Dependence of the surface energy of TaAlCo2 (P4/mmm) on thickness of a film with (110) faces

For TaAlCo2 (P4/mmm), the aim is a surface energy of 2.22 J/m² within 0.01 J/m², reached by varying the thickness of a film with (110) faces. The runs use PET-OMat-S in UPET 0.3.1. Runs can be carried out at 3.9, 5.9, 7.9 and 9.8 Å, and at no other setting.

The search begins at 5.9 Å, where the result is 2.19 J/m². To learn which way to move from a value below the target, a second calculation is carried out at 7.9 Å. It gives 2.22 J/m². The setting 7.9 Å satisfies the target, giving 2.22 J/m². In total, two runs were made.